Here we look for the pressure at which the lattice parameter b of Si5Ge (P2/m) equals 3.832 Å, within 0.002 Å, based on PBEsol calculations in VASP 6.6.1. Runs are available only at the following settings: 0, 1, 2 and 3 GPa.

Starting at 2 GPa, the calculation gives 3.844 Å. So far the result is too high. It is known that pressure usually shortens the lattice parameters, which points the search toward 3 GPa. That run gives 3.831 Å. The result lies within the tolerance, and the search is finished.